## Finding the strain along [110] under uniaxial stress that gives PbTe (rock salt) the wanted minimum direct gap

Using optB88-vdW in VASP, we look for the strain along [110] under uniaxial stress at which the minimum direct gap of PbTe (rock salt) equals 0.763 eV to within 0.005 eV. Keep in mind that the geometries come from an HSE06 relaxation carried out beforehand. Keep in mind that calculations are available only at 0, +1.5, +3 and +4.5 %, so the answer has to be one of these settings.

The first run, at 0 %, gives 0.806 eV. Result of the first run, at an extreme setting: too high. Settings on one side are therefore excluded, and +1.5 % is run next. It gives 0.796 eV. We moved in the right direction but fell short, so the next run is at +3 %, further on. It gives 0.761 eV. That is close enough to the target of 0.763 eV, and the search ends after three runs. An interpolation between the calculated points puts the exact value of 0.763 eV at roughly +2.91 %.